For ZrSnS4 (P2/m), we look for the pressure at which the volume per atom comes to 21.961 Å³, within 0.060 Å³. Each run is a calculation with PET-MAD-S 1.6+D3(BJ) in UPET 0.3.1. Calculations are available only at the following settings: 0, 0.5, 1, 1.5 and 2 GPa.

The first run, at 0 GPa, gives 22.998 Å³. The value so far is too high. Since pressure lowers the volume per atom, the next setting should lie on the side this indicates, so we try 1 GPa. It gives 22.272 Å³. A straight line through the last two runs reaches the target at about 1.43 GPa. The nearest available setting is 1.5 GPa, which gives 21.980 Å³. The result lies within the tolerance, so no further runs are needed.